**Search among films with (100) faces that contain bismuth for a target ionisation energy**

The aim was to find which of 16 films with (100) faces that contain bismuth had an ionisation energy of 4.478 eV, within 0.100 eV. The ionisation energy was calculated for one candidate at a time with PBEsol in GPAW 26.7.0.

For reference, the candidates' band gaps from earlier calculations were as follows.

```
candidate        crystal structure                   film  band gap (eV)
LiBiTeSe(100)               Pmn2_1                  4.4 Å            1.2
In5BiSb4(100)                 Imm2                  4.7 Å            1.0
Bi2Se3(100)                   Pnma                 11.7 Å            0.9
KMgBi(100)                       –  7 Å, K at the surface            0.4
Sr4BiSb(100)                  I4mm                  5.0 Å            0.2
Sr2Bi(100)                  I4/mmm                  5.0 Å            0.2
Bi2SeO2(100)                I4/mmm                  3.9 Å            1.5
BaBiBrO2(100)                 I4mm                  6.1 Å            1.6
NbBiTe4(100)                Pmn2_1                  3.8 Å            1.5
AlGa2Bi3(100)                I-4m2                  4.5 Å            0.7
NbVBi2O8(100)                I-4m2                  3.7 Å            3.3
AlGa4Bi5(100)                 Imm2                  9.0 Å            0.2
AgBiSCl2(100)                 Cmcm                  8.0 Å            1.6
TaBiTe4(100)                Pmn2_1                  5.8 Å            0.3
LaBiSe2O(100)               P4/nmm                  8.2 Å            0.7
Sr2Ca2Bi2O(100)               Imm2                  9.6 Å            0.3
```

Earlier data on films with (100) faces that contain bismuth linked a larger band gap with a higher ionisation energy in most cases. This relation, limited to films with (100) faces that contain bismuth, directed the search.

Candidate 1, AgBiSCl2(100), gave an ionisation energy of 5.914 eV.

The result lay above the target. The next candidate, AlGa2Bi3(100), had a smaller band gap (0.7 eV) and gave 4.530 eV.

With this result inside the tolerance, the crystal was identified and no further candidates were examined. The search used two runs.